At which biaxial strain in the (001) plane does SiGe (zinc blende) have a density of 4.033 g/cm³, to within 0.006 g/cm³? We address this with r2SCAN calculations in VASP 6.6.1. Only the settings -2.4, -1.6, -0.8 and 0 % were available for the runs.

A first calculation at -0.8 % returns 3.947 g/cm³.

The result so far is too low. It is known that stretching a crystal usually lowers its density. The next run therefore uses -2.4 %. It gives 4.032 g/cm³.

The tolerance is met, and the search stops after two runs.